Using SevenNet-0 in SevenNet, we look for the pressure that brings the volume per atom of HfCdB2O6 (R-3) to 10.909 Å³, allowing a tolerance of 0.020 Å³. No settings other than 0, 1.5, 3, 4.5 and 6 GPa were considered in the runs.

Starting at 0 GPa, the result is 11.180 Å³. The current value is too high, and the physics offers a clear guide here: pressure lowers the volume per atom. Following this, the search turns to 3 GPa, where the value is 10.916 Å³. The value falls within the tolerance, and the search stops here, having used two runs.